The density of AlBiO3 (R3m) is to be brought to 7.768 g/cm³, within 0.030 g/cm³, by adjusting the biaxial strain in the (0001) plane. Each run is a PET-OMat-S calculation in UPET. The settings open to calculation are restricted to -1.5, 0, +1.5 and +3 %.

A first run at 0 % gives 8.200 g/cm³. Given that stretching a crystal usually lowers its density, a value that is too high points towards +1.5 %. The run at that setting gives 7.982 g/cm³.

Drawing a straight line through the two latest results gives roughly +3.0 %. The run is made at +3 %, the nearest available, and returns 7.768 g/cm³. This falls within the tolerance of the target, so the search ends.